The aim is to find the pressure that brings the lattice parameter a of Ru (hcp) to 2.690 Å, within a tolerance of 0.001 Å. The calculations are carried out with vdW-DF-cx in Quantum ESPRESSO 7.5. The accessible settings are limited to 0, 2, 4 and 8 GPa, and the answer is therefore confined to these values.

A first calculation was made at 0 GPa. It gave 2.695 Å. It is known that pressure usually shortens the lattice parameters. As the present value is too high, the search moved to 4 GPa, which gave 2.685 Å.

The last two results, joined by a straight line, indicate roughly 2.0 GPa. At 2 GPa, the closest setting, the result was 2.690 Å. The result agrees with the target of 2.690 Å within the tolerance, so no further runs are needed. The search took three runs.